The strain along [001] under uniaxial stress is varied until the minimum direct gap of Al3InAs4 (P-43m), calculated with GLLB-SC in GPAW, lies within 0.007 eV of 2.102 eV. Relaxation of the structures was done separately, with PBE. The choice is limited to 0, +0.75, +1.5 and +2.25 %, since runs are possible only there.

Starting at 0 %, the value is 2.142 eV. At the first setting, which lies at one end of those available, the value is too high. It follows that the next candidate is +1.5 %. This run gives 2.058 eV. The last two runs, joined by a straight line, point to about +0.71 %. At +0.75 %, the nearest available setting, the value is 2.102 eV. This meets the target of 2.102 eV within the tolerance after three runs.

Below, each run appears in the order in which it was made.

| strain (%) | minimum direct gap (eV) |
|---|---|
| 0 | 2.142 |
| 1.5 | 2.058 |
| 0.75 | 2.102 |